## Reaching a target uniaxial stress in TaNbN (P3m1) by varying the strain along [0001] under uniaxial stress

The task is to find the strain along [0001] under uniaxial stress that brings the uniaxial stress of TaNbN (P3m1) to -2.8 GPa, within 0.3 GPa. Each run is a PBE calculation in SIESTA 5.4.2. Runs are available only at -1, -0.5, +0.5 and +1 %.

At +0.5 %, the first run yields 1.4 GPa. So far the value is too high. We know that more stretching needs more tensile stress. The search therefore moves to -0.5 %. The result is -1.5 GPa. Draw a straight line through the last two results. It meets the target near -0.95 %. We run the nearest setting, -1 %, and get -2.9 GPa. The result is close enough to -2.8 GPa. The search is complete after three runs.